**Volume per atom among crystals that contain phosphorus**

The target is a volume per atom of 10.144 Å³, within 0.500 Å³. The candidates are 10 crystals that contain phosphorus. They are calculated one after the other with PET-MAD-S 1.6 in UPET. The table lists the mean atomic mass of each candidate, which is already known:

\begin{tabular}{lrr}
\hline
candidate & structure & mean atomic mass (u) \\
\hline
GaBPN & P3m1 & 31.38 \\
Al4P3N & R3m & 26.86 \\
Al5SbAs3P & R3m & 51.24 \\
B5P3N2 & Imm2 & 17.50 \\
AlGa3P2N2 & Cmm2 & 40.76 \\
Al3GaAs3P & Amm2 & 50.80 \\
Al3GaSb2AsP & Pm & 62.51 \\
Ta3NbP4 & C2 & 94.96 \\
LiPSe2 & Cc & 48.96 \\
AlB3P2N2 & Cm & 18.67 \\
\hline
\end{tabular}

We rely on a trend seen in crystals that contain phosphorus. There, the volume per atom is mostly larger when the mean atomic mass is higher. The trend applies only to crystals that contain phosphorus.

The search begins with Al4P3N. The result is 17.827 Å³.

Since the result is too high, the next choice is B5P3N2, with a lower mean atomic mass of 17.50 u. The calculation gives 9.236 Å³.

A straight line through the two latest results hits the target at a mean atomic mass of roughly 18.49 u. The best match left is AlB3P2N2 with 18.67 u. Its value is 10.094 Å³.

The result matches the target within the tolerance. The search ends with this crystal after three runs.